# Screening of films that contain lead for a target band gap

To identify a crystal with a band gap of 1.3 eV (tolerance 0.1 eV) among 12 films that contain lead, candidates were calculated sequentially with PBEsol in VASP.

Values of mean nearest-neighbour distance for each candidate, from earlier calculations, are listed below.

| candidate | crystal structure | film | mean nearest-neighbour distance (Å) |
|---|---|---|---|
| MgPbO2(100) | P4/nmm | 6.0 Å | 2.12 |
| Pb5Se3S2(100) | I4/mmm | 8.5 Å | 2.80 |
| PdPb2(101) | I4/mcm | 6.7 Å | 2.79 |
| SnPbSeS(11-20) | R3m | 4.2 Å | 2.67 |
| SrHf2PbO6(100) | I-42m | 11.4 Å | 2.11 |
| PbClF(100) | P4/nmm | 4.1 Å | 2.48 |
| PbTe(001) | rock salt | 9.6 Å | 3.13 |
| La2CdPd4Pb(10-10) | P-3m1 | 8.1 Å | 2.76 |
| Pb5Sb(10-10) | R32 | 3.4 Å | 3.20 |
| GeSn2Pb(11-20) | P3m1 | 9.0 Å | 2.80 |
| SrPb(010) | Cmcm | 12.2 Å | 3.28 |
| SnPbTeSe(11-20) | R3m | 8.8 Å | 2.84 |

Earlier results show that band gaps of films that contain lead mostly fall as their mean nearest-neighbour distances rise. The choice of candidates follows this.

1. Starting with SrHf2PbO6(100), the result is 3.0 eV.
2. Above target. Next is SnPbSeS(11-20), with a larger mean nearest-neighbour distance (2.67 Å). Result: 1.3 eV.

This is the required crystal. The search is complete after two runs.